## Locating the pressure at which Si2N2O (Cmc2_1) attains a given minimum optical phonon frequency

To establish the pressure that gives Si2N2O (Cmc2_1) a minimum optical phonon frequency of 206.16 cm⁻¹ (tolerance 2.00 cm⁻¹), a series of PBEsol calculations was performed with Quantum ESPRESSO 7.5. Runs are available at 0, 4, 8 and 16 GPa and at no other settings.

We began at 0 GPa, which yielded 177.78 cm⁻¹. An extreme setting was used for the first run, and its value fell short of the target. The remaining candidates therefore all lay to one side of it. Moving to 4 GPa gave 197.21 cm⁻¹.

Since the step did not go far enough, the next point was taken beyond it, at 16 GPa, giving 211.69 cm⁻¹. The last two results, joined by a straight line, point to about 11.4 GPa. A calculation at the nearest available setting, 8 GPa, gave 207.30 cm⁻¹. With this value inside the tolerance, the search was concluded.